Which of 12 crystals of space group R3 has a band gap of 2.557 eV, to within 0.080 eV, is determined by calculating one candidate after another with PBEsol in SIESTA. The crystal structures were relaxed beforehand with PBE. Known values of the mean atomic mass are collected for every candidate in the table below.

| candidate | mean atomic mass (u) |
|---|---|
| Al3In3WO12 | 42.17 |
| Mn3FeGe4 | 63.90 |
| YScAl2O6 | 28.38 |
| Al5InN6 | 27.81 |
| Zr3Si3N8 | 33.57 |
| AlGaO3 | 28.94 |
| CaCdSn2O6 | 48.59 |
| NaLiNbSbO6 | 34.06 |
| Sc2AlInO6 | 32.77 |
| LiTa2AgO6 | 57.27 |
| Mg2Zn2Ge3SnO12 | 35.40 |
| Na2TaNbO6 | 41.58 |

Earlier results for crystals of space group R3 show that those with a higher mean atomic mass mostly have a smaller band gap. This was used to guide the choice of candidates.

The first candidate is LiTa2AgO6, for which a band gap of 2.270 eV is obtained. This result is too low, so a crystal with a lower mean atomic mass is taken next: CaCdSn2O6, with a mean atomic mass of 48.59 u. It gives 1.622 eV. The result for CaCdSn2O6 departs from the target despite the rule of thumb. Since the mean atomic mass is evidently not all that matters, the search is continued with the remaining candidates. As the value falls short of the target, a candidate with a lower mean atomic mass is chosen, namely Al3In3WO12 (42.17 u), which yields 2.469 eV. From a linear estimate, a mean atomic mass of about 41.50 u is expected to give the target. The calculation is therefore performed for Na2TaNbO6 (41.58 u), the closest remaining candidate, giving 2.560 eV. This is within the tolerance of the target, 2.557 eV, and this crystal is therefore identified as the one sought. The search ended after four runs.